Screening films with (10-10) faces by electron affinity

This section looks for an electron affinity of 1.54 eV among 16 films with (10-10) faces, with a tolerance of 0.10 eV. Calculations use PBEsol in SIESTA 5.4.2 and are done one by one.

Earlier calculations give the mean nearest-neighbour distance for each candidate. These values are listed below.

<table>
<tr><th>candidate</th><th>crystal structure</th><th>film</th><th>mean nearest-neighbour distance (Å)</th></tr>
<tr><td>ZnO(10-10)</td><td>wurtzite</td><td>11.2 Å</td><td>1.92</td></tr>
<tr><td>MgCd2O3(10-10)</td><td>P-3m1</td><td>5.6 Å</td><td>2.07</td></tr>
<tr><td>Mg2ZnO3(10-10)</td><td>P-3m1</td><td>7.8 Å</td><td>1.97</td></tr>
<tr><td>Cs3BrCl2(10-10)</td><td>P-3m1</td><td>8.6 Å</td><td>3.22</td></tr>
<tr><td>AlP(10-10)</td><td>wurtzite</td><td>6.7 Å</td><td>2.32</td></tr>
<tr><td>SrLi4P2(10-10)</td><td>R-3m</td><td>6.1 Å</td><td>2.49</td></tr>
<tr><td>ZnTe(10-10)</td><td>–</td><td>11 Å, Te at the surface</td><td>2.61</td></tr>
<tr><td>KMgSb(10-10)</td><td>P6_3mc</td><td>8.3 Å</td><td>2.96</td></tr>
<tr><td>Rb2LiRhCl6(10-10)</td><td>P-3m1</td><td>17.9 Å</td><td>2.56</td></tr>
<tr><td>GaAs(10-10)</td><td>wurtzite</td><td>3.4 Å</td><td>2.44</td></tr>
<tr><td>GaInO3(10-10)</td><td>P6_3/mmc</td><td>5.7 Å</td><td>1.97</td></tr>
<tr><td>K2Sn2AsP(10-10)</td><td>–</td><td>7 Å, P at the surface</td><td>2.82</td></tr>
<tr><td>KSnAs(10-10)</td><td>–</td><td>7 Å, As at the surface</td><td>2.86</td></tr>
<tr><td>K2Sn2SbAs(10-10)</td><td>–</td><td>7 Å, Sb at the surface</td><td>2.92</td></tr>
<tr><td>Li3N(10-10)</td><td>P6/mmm</td><td>12.5 Å</td><td>2.03</td></tr>
<tr><td>InN(10-10)</td><td>wurtzite</td><td>6.2 Å</td><td>2.09</td></tr>
</table>

The choice is guided by earlier results for films with (10-10) faces. In these, the electron affinity is mostly smaller where the mean nearest-neighbour distance is larger. A first calculation on Cs3BrCl2(10-10) gives 0.99 eV. The result falls short of the target. We move to KMgSb(10-10), with a smaller mean nearest-neighbour distance of 2.96 Å, and get 1.51 eV. With 1.51 eV, KMgSb(10-10) meets the target of 1.54 eV. This took two runs.